Runs with PBEsol in Quantum ESPRESSO 7.5 are used to locate the pressure at which the maximum zone-centre phonon frequency without LO shift of ZrN (rock salt) equals 518.47 cm⁻¹, within 2.00 cm⁻¹. Settings that can be run are limited to 0, 2.5, 5 and 10 GPa.

Initial setting 2.5 GPa. Result: 510.57 cm⁻¹. Below target. To find the direction, a second run at 0 GPa: 501.64 cm⁻¹. The last two runs, joined by a straight line, put the target near 4.7 GPa. At 5 GPa, the nearest setting, the result is 519.16 cm⁻¹. That meets the target 518.47 cm⁻¹ within tolerance. Search stopped after three runs.